## Setting the volume per atom of Ba2HfTiO6 (P4mm) by biaxial strain in the (001) plane

The question is at which biaxial strain in the (001) plane the volume per atom of Ba2HfTiO6 (P4mm) reaches 13.924 Å³, within 0.050 Å³. I answered it with PBEsol calculations in GPAW. The settings available to me are -3, -1.5, 0, +1.5 and +3 %, and nothing in between.

At 0 %, the first result is 13.669 Å³. Right now the value is too low. Since stretching a crystal usually gives it more volume, I moved to +3 %. The value there is 14.233 Å³. From the last two runs, a linear estimate gives about +1.4 %. The closest available choice is +1.5 %. The result there is 13.943 Å³. That is within the tolerance, so the search stops here.